For K4ZnP2 (R-3m), the biaxial strain in the (0001) plane is changed until the mean nearest-neighbour distance is 2.837 Å, within 0.001 Å. All runs are done with PBEsol in SIESTA. Only the values 0, +1.5, +3 and +4.5 % can be sampled in the calculations.

At 0 %, the first run gives 2.815 Å. The value is too low at this point. We moved to +3 %, since stretching a crystal usually moves its atoms apart. The new value is 2.830 Å. A linear estimate from the last two runs puts the target near +4.4 %. The closest setting is +4.5 %. It gives 2.837 Å. This is within the tolerance of the target. The search ends here.

Below is the full list of runs, in the order in which they were made.

```
strain (%)  mean nearest-neighbour distance (Å)
0                                         2.815
3                                         2.830
4.5                                       2.837
```